Selecting among crystals of two elements by elastic constant C11

Which of 11 crystals of two elements has an elastic constant C11 of 111.0 GPa, within 9.0 GPa? The elastic constant C11 is calculated with PBEsol in Quantum ESPRESSO 7.5, one candidate at a time. Table: volume per atom for each candidate, taken from earlier calculations.

| candidate | volume per atom (Å³) |
|---|---|
| TiFe (CsCl type) | 12.4 |
| Mg2Ge (antifluorite) | 21.5 |
| Cu3Pd (Cu3Au type) | 12.2 |
| Ag2S (Pn-3m) | 25.3 |
| ZnO (P4_2/mnm) | 12.3 |
| NiSe (rock salt) | 14.7 |
| AlSb (wurtzite) | 29.1 |
| CaCu5 (P6/mmm) | 14.4 |
| LiGa (Fd-3m) | 14.5 |
| SrPd2 (cubic Laves) | 19.6 |
| FeRh (CsCl type) | 13.1 |

Earlier results for crystals of two elements show that those with a larger volume per atom mostly have a lower elastic constant C11. This guides the choice of the next candidate. First comes TiFe, whose elastic constant C11 is 415.1 GPa. Too high, so we move to a larger volume per atom. For AlSb, with 29.1 Å³, the result is 95.5 GPa. Too low, so we move to a smaller volume per atom. For Mg2Ge, with 21.5 Å³, the result is 111.4 GPa. This crystal is the one sought, and the search ends.